The question was which of 8 crystals of space group Cm that contain phosphorus had a minimum optical phonon frequency of 79.2 cm⁻¹, within 1.0 cm⁻¹. It was answered by PET-OMAD-S calculations in UPET 0.3.1, one candidate after another. The volume per atom of each candidate was known from earlier calculations and is listed below.

```
candidate   volume per atom (Å³)
Al2InSbP2                 24.537
AlGa2As2P                 21.883
Al2InBiP2                 25.202
Al2In4PN5                 15.018
Al2InAsP2                 22.750
In4Sb3P                   32.077
InB5P6                    13.361
Al2Ga3InP6                21.061
```

In earlier results for crystals of space group Cm that contain phosphorus, those with a larger volume per atom mostly had a lower minimum optical phonon frequency, and this trend guided the search. First, Al2In4PN5 was calculated, giving 66.9 cm⁻¹. Since the value was too low, InB5P6 was calculated next, as its volume per atom of 13.361 Å³ was smaller. The result was 79.5 cm⁻¹. This crystal met the target of 79.2 cm⁻¹ and was therefore the one sought.